Our aim is to find the biaxial strain in the (001) plane at which Si3GeC2 (Imm2) has a density of 3.87 g/cm³, within 0.01 g/cm³. To this end we carry out a series of PBE calculations in GPAW 26.7.0. Here the choice is limited: a run can be performed at -3, -2, -1 and 0 %, and at no other setting.

The search opens with a run at −2 %, which gives 3.82 g/cm³.

So far the result is too low. Physics tells us that stretching a crystal usually lowers its density, and following that hint we move to −3 %, where the value comes out at 3.87 g/cm³. That falls within the tolerance, so no further runs are needed, and the search is complete after two runs.